### Setting the volume per atom of HfTiO4 (P-4m2) with the pressure: a worked example

Our task concerns HfTiO4 (P-4m2). We look for the pressure at which its volume per atom is 10.331 Å³, within 0.030 Å³. The calculations use PBE and run in VASP 6.6.1. Only the following settings can be chosen for a run: 0, 3, 6 and 12 GPa.

Let us start with 0 GPa. The result is 10.693 Å³.

The current value is too high. Here the physics helps, since pressure lowers the volume per atom. The next setting is therefore 6 GPa. It gives 10.323 Å³. This value lies within the tolerance. The search ends after two runs.